We want to find the biaxial strain in the (0001) plane at which ScAlO3 (R3c) has a band gap of 4.857 eV, to within 0.020 eV. The calculations are done with LDA in Quantum ESPRESSO. For this question, only the settings -1.6, -0.8, 0, +0.8 and +1.6 % are open to us in the runs.

We start at +1.6 % and obtain 4.558 eV. We started at the edge of the range of settings, and the value obtained there falls short of the target. This leaves only one side open. The second step therefore takes 0 %, and the calculation returns 4.760 eV. From a linear estimate through the two most recent runs, the target should lie at about −0.77 %. The next run is at −0.8 %, the nearest available setting, and gives 4.863 eV. This is within tolerance. The answer is −0.8 %, where the value is 4.863 eV (target 4.857 eV, three runs in total).